We look for the pressure that gives ZrSi2O6 (C222) a mean nearest-neighbour distance of 1.656 Å, within 0.001 Å. Each run is a PBEsol calculation in VASP. Runs were possible at a fixed set of settings only. These were 0, 2, 4 and 8 GPa.

A first calculation at 8 GPa gives 1.635 Å. The current value is too low. Here the physics helps, since pressure usually brings the atoms closer together. The next setting is therefore 2 GPa. It gives 1.653 Å. That step went the right way but not far enough. So we go on to 0 GPa. It gives 1.660 Å. Between 0 GPa and 2 GPa there are no other settings to try. Their results fall on either side of 1.656 Å, but neither is close enough. The nearer one is 2 GPa, which gives 1.653 Å. A straight line between the two results crosses the target at about 1.1 GPa.